To determine the strain along [1-100] under uniaxial stress that gives Al2Ga3InP6 (R3) a uniaxial stress of 1.2 GPa (within 0.1 GPa), I performed calculations with PBEsol in VASP 6.6.1. The available data are limited to the settings -1, -0.5, +0.5 and +1 %.

The first run, at −0.5 %, gives −0.6 GPa. The value so far is too low. Since more stretching needs more tensile stress, I move to +0.5 %, which gives 0.6 GPa. Drawing a straight line through the two most recent points, I expect the target at about +1.00 %. The nearest setting I can use is +1 %, giving 1.2 GPa. This meets the target of 1.2 GPa within the tolerance, which concludes the search.